LuMnHg2 (P4/mmm): volume per atom against biaxial strain in the (100) plane

Question: at which biaxial strain in the (100) plane does the volume per atom of LuMnHg2 (P4/mmm) reach 20.282 Å³, within 0.020 Å³? Calculations with PBEsol in VASP 6.6.1 answer it. The only available settings are -2, -1, 0, +1 and +2 %.

At 0 %, the first run gives 20.058 Å³.

Stretching a crystal usually gives it more volume. With the current value too low, the next setting is +1 %, which yields 20.200 Å³.

From the last two runs, a straight line points to about +1.6 %. Running at the nearest setting, +2 %, gives 20.295 Å³.

With this result inside the tolerance, the search is complete.